The goal is a mean nearest-neighbour distance of 2.751 Å for W3Mo (Fm-3m), within 0.002 Å. We look for the biaxial strain in the (001) plane that gives it. The runs use PET-MAD-S 1.6 in UPET 0.3.1. There are runs at -2, -1, 0, +1 and +2 %. Those are the only settings we can use.

The first run is at +2 %. It gives 2.767 Å. Right now we are too high. From physics, stretching a crystal usually moves its atoms apart. So the next run should use +1 %. That run gives 2.755 Å. The value improved but has not reached the target. So we continue to −1 %, which gives 2.732 Å. Now the target is caught between −1 % and +1 %. We run at 0 %. The result is 2.743 Å. The search ends without a match. The results for 0 % and +1 % lie on either side of 2.751 Å. These settings are neighbours, and neither is within the tolerance. +1 % is closest, with 2.755 Å. Between them, a straight line crosses the target at about +0.7 %.